# Target transverse speed of sound within crystals that contain cadmium

Among 10 crystals that contain cadmium, one with a transverse speed of sound of 1.665 km/s is sought. The tolerance is 0.050 km/s. Calculations run one by one with SevenNet and SevenNet-l3i5. The table below lists one value per candidate. That value is the volume per atom, taken from earlier calculations.

| candidate | structure | volume per atom (Å³) |
|---|---|---|
| MgCd3Se2S2 | R3m | 27.2 |
| Cd2BiSbO6 | R3 | 14.3 |
| BaSr2CdFe2O6 | Cm | 15.5 |
| Mg2ZnCdO4 | P4/mmm | 11.1 |
| CdO | zinc blende | 17.1 |
| Cd2TeSe | P-4m2 | 33.1 |
| Zn4CdSnO6 | Cm | 14.1 |
| Cd2TeS | P4/mmm | 25.0 |
| MgZn2CdO4 | Amm2 | 14.1 |
| CdAuP3 | C2/m | 20.6 |

Among crystals that contain cadmium, a larger volume per atom mostly goes with a lower transverse speed of sound. This rule comes from earlier results. It is used to pick the next candidate.

First, CdAuP3 is calculated. It gives 1.439 km/s. The target is higher. Hence BaSr2CdFe2O6 is tried, whose volume per atom is smaller at 15.5 Å³. Its value is 2.733 km/s. The linear estimate from the last two results is a volume per atom of roughly 19.7 Å³. CdO, with 17.1 Å³, is the closest of those left, and its result is 1.785 km/s. The search ends without a match. The results so far and the rule that guided the search place the wanted volume per atom between 17.1 Å³ and 20.6 Å³. No untried candidate has a volume per atom in that range. The closest result was that of CdO, at 1.785 km/s.